Finding the share of Cu replaced by Nb that gives Al2Cu (I4/mcm) the density of states near the Fermi level we want

At what share of Cu replaced by Nb does the density of states near the Fermi level of Al2Cu (I4/mcm) reach 0.342 states/eV per atom, to within 0.004 states/eV per atom? In this example we answer that question with PBEsol calculations in the unnamed code. Runs are possible at 0, 6.25, 12.5 and 25 %, and at no other settings in between or beyond these.

Our first calculation is at 6.25 %. The result is 0.373 states/eV per atom.

Since the result is too high and one point tells us nothing about the direction, we add a run at 25 %. This gives 0.430 states/eV per atom.

That was the wrong direction, so the next run is at 0 %, on the opposite side. The result is 0.341 states/eV per atom.

The result is close enough to the target value of 0.342 states/eV per atom, so no further runs are needed.